Using PBE in VASP 6.6.1, the surface energy is calculated candidate by candidate until one of the 13 films that contain gallium comes within 0.040 J/m² of 1.278 J/m².

Earlier calculations give the mean nearest-neighbour distance for every candidate, as listed here.

| candidate | crystal structure | film | mean nearest-neighbour distance (Å) |
|---|---|---|---|
| Al4GaN5(100) | C2/m | 8.4 Å | 1.9067 |
| GaIn4As5(100) | Imm2 | 6.5 Å | 2.5991 |
| Ga2In3As4P(11-20) | R3m | 8.4 Å | 2.5222 |
| Ga4InAs5(100) | Imm2 | 8.3 Å | 2.4914 |
| Ga2AsP(110) | Pmc2_1 | 10.3 Å | 2.3759 |
| ScGaO3(100) | Pnma | 5.4 Å | 1.9126 |
| Al2GaIn2Sb5(100) | Imm2 | 9.1 Å | 2.7211 |
| GaCu3(0001) | P6_3/mmc | 8.5 Å | 2.6095 |
| AgGaS2(110) | I-42d | 10.2 Å | 2.3288 |
| GaIn4Sb3As2(11-20) | R3m | 4.5 Å | 2.6631 |
| Ga2Ni3Sb2(110) | C2/m | 10.9 Å | 2.4154 |
| Al4GaAs5(11-20) | R3m | 6.1 Å | 2.4674 |
| Al2GaAsN2(100) | P2_1 | 5.2 Å | 1.9678 |

The choice of candidates follows a pattern seen in earlier results for films that contain gallium: a larger mean nearest-neighbour distance mostly comes with a lower surface energy.

First in line is Ga2AsP(110), with a surface energy of 0.539 J/m². The result falls short of the target. Moving to a smaller mean nearest-neighbour distance, the next candidate is Al2GaAsN2(100) (1.9678 Å), which gives 0.705 J/m². That is too low, so a crystal with a smaller mean nearest-neighbour distance comes next: Al4GaN5(100), with 1.9067 Å. It gives 3.834 J/m². Following a straight line through the previous two results, a mean nearest-neighbour distance of about 1.9566 Å should hit the target. The candidate nearest to that is ScGaO3(100) (1.9126 Å), giving 1.265 J/m². With this result, the search has found its crystal.